**Screening crystals of space group Im-3m that contain palladium by density**

Which of 10 crystals of space group Im-3m that contain palladium gives a density of 11.6 g/cm³? We accept results within 0.2 g/cm³. Calculations use PBE in VASP, one candidate at a time. Known values of mean atomic mass for the candidates:

```
candidate  mean atomic mass (u)
Pd4Pt                       124
PdC3                         36
PdB4                         30
Al4Ni3Pd                     49
Al4NiPd3                     61
PdGe3O4                      49
PdGe4                        79
AuPd3                       129
Pd4B                         87
AlPd4                        91
```

Among crystals of space group Im-3m that contain palladium, a higher mean atomic mass mostly goes with a higher density. This comes from earlier results. It helps us pick the next candidate.

Candidate 1 is AlPd4. It gives 8.3 g/cm³.

Since the value is too low, we look for a higher mean atomic mass. AuPd3 has 129 u. It gives 11.5 g/cm³.

This crystal matches the target within the tolerance. The search is done.